The task is to find, among 11 films with (11-20) faces that contain boron, a crystal with a surface energy of 2.2 J/m² within 0.1 J/m². We calculate one candidate after another with r2SCAN, using the unnamed code.

The table below lists the mean nearest-neighbour distance for each candidate, taken from earlier calculations.

| candidate | crystal structure | film | mean nearest-neighbour distance (Å) |
|---|---|---|---|
| InBPN(11-20) | P3m1 | 8.4 Å | 1.7615 |
| GaBSb2(11-20) | R3m | 8.0 Å | 2.3557 |
| HfB2(11-20) | P6/mmm | 6.3 Å | 1.9954 |
| BN(11-20) | wurtzite | 12.8 Å | 1.5203 |
| Al3InBAs5(11-20) | R3m | 5.9 Å | 2.3176 |
| BP(11-20) | wurtzite | 7.9 Å | 1.9087 |
| AlBPN(11-20) | P3m1 | 9.5 Å | 1.7162 |
| AlBN2(11-20) | P3m1 | 4.3 Å | 1.6026 |
| Ga2BSbAs2(11-20) | P3m1 | 7.8 Å | 2.2689 |
| InB3Sb2P2(11-20) | R3m | 5.6 Å | 2.1143 |
| TiB2(11-20) | P6/mmm | 6.0 Å | 1.9199 |

Among films with (11-20) faces that contain boron, a larger mean nearest-neighbour distance mostly goes with a lower surface energy, according to earlier results. This guides which candidate I pick next.

For the first candidate, GaBSb2(11-20), we obtain 0.5 J/m². With the result below the target, we turn to a smaller mean nearest-neighbour distance. The candidate HfB2(11-20) has a mean nearest-neighbour distance of 1.9954 Å and gives 3.7 J/m². The last two results suggest, by a straight line, a mean nearest-neighbour distance of about 2.1643 Å for the target. Among the candidates left, InB3Sb2P2(11-20) (2.1143 Å) is nearest, and its result is 0.8 J/m². For the target of 2.2 J/m², the rule and the results so far narrow the mean nearest-neighbour distance to the range between 1.9954 Å and 2.1143 Å. None of the remaining candidates lies in that range, so the search finds no crystal. InB3Sb2P2(11-20)'s value of 0.8 J/m² is the closest I obtain.